Here is how I found the biaxial strain in its plane at which MoBr2O2 (single layer) has an ionisation energy of 7.739 eV, to within 0.005 eV. All runs were done with HSE06@PBE in GPAW. I should add that the structures used here had already been relaxed with PBE. Bear in mind that the calculations can be set up at -0.5, 0, +0.5 and +1 % and at no other settings.

At 0 %, the first calculation came out at 7.708 eV. Since the result was too low and one point alone gives no direction, I added a run at +0.5 %, which came out at 7.742 eV. Since this lies within the tolerance, the search was complete after two runs. Exactly 7.739 eV would lie at about +0.456 %, going by an interpolation between the runs.